A target isotopically pure lattice thermal conductivity at 300 K among crystals of space group P-4m2

Here the search runs over 16 crystals of space group P-4m2, seeking an isotopically pure lattice thermal conductivity at 300 K of 88.34 W/(m K) within 3.00 W/(m K). We compute one candidate at a time, with PET-MAD-S 1.6 in UPET.

Earlier calculations give the following values of transverse speed of sound for the candidates.

| candidate | transverse speed of sound (km/s) |
|---|---|
| CdZnS2 | 2.3 |
| MgZnSe2 | 2.3 |
| InBN2 | 4.0 |
| TiSnC2 | 3.3 |
| MgCdSe2 | 2.0 |
| AlInAs2 | 2.6 |
| AlInP2 | 3.2 |
| Al2GaInSb4 | 2.2 |
| GaBP2 | 4.7 |
| YGaN2 | 2.8 |
| Cd2SeS | 1.7 |
| GaAlP2 | 3.9 |
| ScAlN2 | 4.5 |
| Si3Ge | 4.1 |
| MgHgSe2 | 1.7 |
| ScInN2 | 3.1 |

For crystals of space group P-4m2, previous results suggest that the isotopically pure lattice thermal conductivity at 300 K is mostly higher where the transverse speed of sound is higher. The choice is guided by this. The first candidate is ScInN2, with an isotopically pure lattice thermal conductivity at 300 K of 63.19 W/(m K). Since this falls short, we choose a candidate with a higher transverse speed of sound, namely GaAlP2 (3.9 km/s). Its result is 50.14 W/(m K). The result for GaAlP2 moved away from the target, against the rule of thumb, so the transverse speed of sound is evidently not all that counts. We continue the search. To bring the value up, we pick GaBP2, whose transverse speed of sound of 4.7 km/s is higher. This yields 103.50 W/(m K). A linear estimate based on the last two results suggests a transverse speed of sound of about 4.5 km/s. We therefore calculate ScAlN2, whose transverse speed of sound of 4.5 km/s is the nearest remaining, and find 90.30 W/(m K). This result is within the tolerance of the target value, so the search stops, having needed four runs.